### Adjustment of biaxial strain in the (100) plane to reach a target strain normal to the plane in InPS4 (I-4)

To establish the biaxial strain in the (100) plane that gives InPS4 (I-4) a strain normal to the plane of -0.50 %, within 0.10 %, a series of PBEsol calculations is run in the unnamed code. Calculations are available only at -1.5, -0.75, +0.75 and +1.5 %.

At +1.5 %, the starting point, the calculation gives -0.96 %.

The value obtained so far is too low. Since a crystal that is stretched in a plane usually gets thinner across it, the next setting is -0.75 %, which gives 0.51 %.

A straight line through the two most recent results suggests the target near +0.80 %. The closest available setting is at +0.75 %, and there the value is -0.49 %.

With this result inside the tolerance, the search is complete after three runs.